**Which of the crystals that contain cadmium has the wanted minimum direct gap**

The question is which of 8 crystals that contain cadmium has a minimum direct gap of 1.52 eV, within 0.03 eV. We calculate the minimum direct gap one candidate at a time, with B3LYP in VASP. The geometry of each crystal comes from an earlier relaxation with PBEsol.

For every candidate we already have the mean atomic mass, and the table gives it.

```
candidate   structure  mean atomic mass (u)
MgZn4CdO6        P3m1                    41
Cd5SeS4         I-4m2                    77
CdHg2Te2Se       P3m1                   141
CsCdCl3          R-3m                    70
Sc2CdS4        spinel                    47
Cd2SnPb2S5        R3m                    92
CaCd2As2        P-3m1                    83
Zn4CdSe5          R3m                    77
```

Earlier results for crystals that contain cadmium show that those with a higher mean atomic mass mostly have a smaller minimum direct gap, and this guides the choice.

Our first choice is Sc2CdS4. The result is 2.31 eV.

Since the value is too high, we pick a candidate with a higher mean atomic mass. That is CsCdCl3, at 70 u, which yields 4.89 eV.

Contrary to the rule of thumb, CsCdCl3 took us further from the target. The mean atomic mass alone does not decide the outcome, and we carry on. We are above the target, so we move to a higher mean atomic mass and take CdHg2Te2Se (141 u). The result is 0.51 eV.

The result falls short of the target. Next comes Cd2SnPb2S5, with a lower mean atomic mass of 92 u, and it gives 1.54 eV.

This is the crystal we were looking for, and the search ends here.